This section follows a search for the strain along [100] under uniaxial stress that brings the density of Ti4CN (I-4m2) to 4.770 g/cm³, with a tolerance of 0.006 g/cm³, based on PBEsol runs in GPAW 26.7.0. Runs are available at -2, -1, 0, +1 and +2 % and at no other settings, which means the setting in question can only be one of these.

The search begins at 0 %, where the result is 4.731 g/cm³. It is known that stretching a crystal usually lowers its density. With the current value too low, this pointed the search toward -2 %, and the run there gave 4.787 g/cm³. A straight line through the last two runs reaches the target at about -1.4 %, so the nearest available setting, -1 %, is taken next and gives 4.758 g/cm³. Here the search stops short of success: the target 4.770 g/cm³ lies between the results for -2 % and -1 %, with no setting in between, and neither result is within the tolerance. The closer one is -1 %, at 4.758 g/cm³, and linear interpolation suggests about -1.4 %.

The table below lists every run described above, in the order in which it was carried out.

\begin{tabular}{lr}
\hline
strain (\%) & density (g/cm³) \\
\hline
0 & 4.731 \\
-2 & 4.787 \\
-1 & 4.758 \\
\hline
\end{tabular}